Screening crystals of space group Pmm2 that contain selenium for a chosen lattice parameter a

Which of 14 crystals of space group Pmm2 that contain selenium has a lattice parameter a of 4.42 Å, within 0.03 Å? To answer this, we calculate the lattice parameter a of one candidate after another with PET-MAD-S 1.6 in UPET. Each candidate's mean atomic mass is known already, and the table below lists it.

```
candidate     mean atomic mass (u)
Zn4SeS3                      54.58
GeSnTeSe                     99.48
Hg4SeS3                     122.19
ZnCdHg2SeS3                  94.27
CdHgSeS                     106.01
Zn2Cd4Te5Se                 108.11
Mg2Zn2Te3Se                  80.14
TiCdSeC                      62.81
CsLuTeSe                    128.61
Ge4Te2SeS                    82.09
Sn2Pb2TeSeS2                115.31
Mg3ZnSeS3                    39.18
Zn4TeSe3                     78.25
YGaH2Se2                     53.10
```

Earlier results for crystals of space group Pmm2 that contain selenium show that those with a higher mean atomic mass mostly have a larger lattice parameter a as well. This guides the choice of the next candidate.

The first candidate is Mg3ZnSeS3. Its lattice parameter a comes out as 4.00 Å. Since the value is too low, the next candidate should have a higher mean atomic mass. We choose Mg2Zn2Te3Se (80.14 u), which gives 4.33 Å. The last two results suggest, on a straight line, a mean atomic mass of about 91.31 u. We therefore calculate ZnCdHg2SeS3, whose mean atomic mass of 94.27 u is the closest remaining, and obtain 4.11 Å. The rule of thumb fails for ZnCdHg2SeS3, whose result lies further from the target. Other factors besides the mean atomic mass must play a part. We continue the search. Since the value is too low, the next candidate should have a higher mean atomic mass. We choose Hg4SeS3 (122.19 u), which gives 4.24 Å. The result falls short of the target. We therefore turn to CsLuTeSe, whose mean atomic mass is higher at 128.61 u, and obtain 4.44 Å. The value is within the tolerance of the target, and this crystal is the one sought.